Searching among crystals of space group Cm for a chosen minimum direct gap

The question here is which of 14 crystals of space group Cm has a minimum direct gap of 1.397 eV, to within 0.100 eV. I calculated the minimum direct gap of the candidates one after another with HSE06, using VASP. The structures used here had been relaxed with PBEsol in advance. The candidates and their known mean atomic masses are shown in the table below.

| candidate | mean atomic mass (u) |
|---|---|
| ScIn3O6 | 49 |
| ScAl4GaN6 | 26 |
| Mg2ZnCdTe4 | 92 |
| Al4BiSb3 | 85 |
| Li2HgSnSe3S | 75 |
| HfTa2PbSe8 | 115 |
| ZrTiO4 | 34 |
| ScAl2GaN4 | 28 |
| Na2HgSnSe3S | 79 |
| Al2GaInN4 | 37 |
| Cs4P3Cl3 | 73 |
| Ge5Te2Se2S | 81 |
| YAl4GaN6 | 29 |
| Ba2SrTi3O9 | 43 |

I chose candidates using a trend seen in earlier results for crystals of space group Cm: those with a higher mean atomic mass mostly have a smaller minimum direct gap.

The search opened with ScAl2GaN4, which yielded 4.561 eV. This is too high, so I turned to a crystal with a higher mean atomic mass: Al4BiSb3, whose mean atomic mass is 85 u. It gave 1.396 eV. The crystal thus meets the criterion, and the search was complete after two runs.